**Exercise: choosing among films that contain titanium by density of states near the Fermi level**

Which of these 13 films that contain titanium reaches a density of states near the Fermi level of 0.90 states/eV per atom, within 0.03 states/eV per atom? Candidates are calculated singly with PBE in VASP. From earlier calculations, the candidates have the following values of mean nearest-neighbour distance.

```
candidate	crystal structure	film	mean nearest-neighbour distance (Å)
TiGe2(100)	Fddd	6.3 Å	2.5677
TiTaSiGe(100)	Pmmn	5.4 Å	2.5596
Ti3CN2(10-10)	P-3m1	7.9 Å	1.9864
TiBeB(11-20)	P-6m2	4.9 Å	1.9923
ZrTiSi2(010)	Pmc2_1	5.2 Å	2.5251
TiTaC2(110)	P4/mmm	11.0 Å	2.1321
TiMoN(100)	I-4m2	6.4 Å	2.0409
Ti2Pt2Si3Ge(010)	–	9 Å, Ge at the surface	2.4370
TiWO4(100)	Cmmm	10.0 Å	1.9185
Ti4NbN5(001)	Immm	22.8 Å	2.0909
Ti2W3(110)	–	11 Å, Ti at the surface	2.7254
Ti2N(001)	I4_1/amd	6.7 Å	2.0542
TiC(001)	rock salt	13.0 Å	2.1263
```

For films that contain titanium, earlier results show that those with a larger mean nearest-neighbour distance mostly have a higher density of states near the Fermi level, so the choice follows mean nearest-neighbour distance.

Calculating Ti4NbN5(001) first yields a density of states near the Fermi level of 0.46 states/eV per atom. To bring the value up, we choose a larger mean nearest-neighbour distance. Ti2Pt2Si3Ge(010) has 2.4370 Å and gives 0.61 states/eV per atom. Since the value is too low, Ti2W3(110) follows, its mean nearest-neighbour distance being larger at 2.7254 Å. It yields 1.10 states/eV per atom. A straight line through the last two results puts the target at a mean nearest-neighbour distance of about 2.6077 Å. Of the crystals left, TiGe2(100) comes nearest (2.5677 Å), and it gives 0.91 states/eV per atom. This is the one looked for. It agrees with 0.90 states/eV per atom within the tolerance.